For NaCoO2 (R-3m), we look for the share of Co replaced by In that gives a density of 5.29 g/cm³, to within 0.03 g/cm³. Each run is a PBEsol calculation in VASP. Only the settings 0, 33.3, 66.7 and 100 % are open to calculation, and no values in between can be tried.

The first run, at 0 %, gives 5.10 g/cm³. An extreme setting was used first, and it produced a value below what we want. The search can only go one way from there. The next run, with 66.7 %, gives 5.48 g/cm³. A straight line through the last two runs reaches the target at about 33 %. The nearest setting available is 33.3 %, which gives 5.31 g/cm³. The run at 33.3 %, with 5.31 g/cm³, meets the target, and we stop after three runs.

To keep track of the procedure, the table below shows every run in turn, from the first to the last.

| share replaced (%) | density (g/cm³) |
|---|---|
| 0 | 5.10 |
| 66.7 | 5.48 |
| 33.3 | 5.31 |